The aim is to find the biaxial strain in the (0001) plane at which La2O3 (P-3m1) reaches a mean nearest-neighbour distance of 2.4550 Å, to within 0.0010 Å. We use PBE+D3(BJ) calculations, run in CP2K. We can only run the calculation at -0.5, 0, +0.5 and +1 %.

To begin with, we calculate at 0 % and get 2.4398 Å.

So far the result is too low. We know that stretching a crystal usually moves its atoms apart, and that points the search toward +1 %. The run with +1 % gave 2.4551 Å.

This meets the target of 2.4550 Å within the tolerance, so no further runs are needed.

Between the runs, an interpolation puts exactly 2.4550 Å at roughly +0.993 %.